The aim is to find which of 8 crystals of two elements has a mean nearest-neighbour distance of 2.4277 Å, within 0.0200 Å, calculating one candidate at a time with PET-MAD-S 1.6 in UPET 0.3.1.

The mean atomic mass is already known for each candidate and is listed below.

```
candidate  structure  mean atomic mass (u)
SiGe              Pm                    50
Cd4Au           Ccce                   129
ZrAg5         P4/mmm                   105
In2Se3          P6_1                    93
GaMo            Cmcm                    83
GaAg3           R-3m                    98
GeS2            Pa-3                    46
NiCu3           Pmmm                    62
```

For crystals of two elements, earlier results indicate that mean nearest-neighbour distance is mostly larger where mean atomic mass is higher. The search uses this to pick candidates.

Starting with In2Se3, the calculation gives 2.5889 Å. Since the result is too high, NiCu3 is chosen next for its lower mean atomic mass of 62 u, and it gives 2.4871 Å. Since the result is above the target, SiGe is chosen next for its lower mean atomic mass of 50 u. Its result is 2.3849 Å. After three runs, the search has not found the wanted crystal. The results so far, together with the rule that guided the search, place its mean atomic mass between 50 u and 62 u, yet none of the untried candidates falls in that range. The closest result came from SiGe, with 2.3849 Å.